Matching a wanted volume per atom with one of the crystals of the WC type

The task: among 11 crystals of the WC type, find one with a volume per atom of 15.390 Å³, within 0.200 Å³. Each candidate takes an r2SCAN calculation in VASP 6.6.1, run one after another. This table lists the known mean atomic mass of each candidate.

```
candidate  mean atomic mass (u)
FeCu                         60
WP                          107
PtMo                        146
MoC                          54
TaCo                        120
AlCu                         45
TiO                          32
CdAu                        155
SiC                          20
TaN                          97
VS                           42
```

For crystals of the WC type, earlier results suggest that the volume per atom is mostly larger when the mean atomic mass is higher. We let this guide the search.

Candidate one is CdAu, and its volume per atom is 19.159 Å³.

The result is above the target, so we move to a lower mean atomic mass. The crystal TaN, at 97 u, gives 10.816 Å³.

From the last two results, a linear estimate gives a mean atomic mass of about 129 u. We take TaCo, the nearest remaining crystal at 120 u, and get 14.629 Å³.

This lies below the target. A crystal with a higher mean atomic mass comes next, namely PtMo (146 u), and the result is 15.282 Å³.

This is the crystal we were looking for.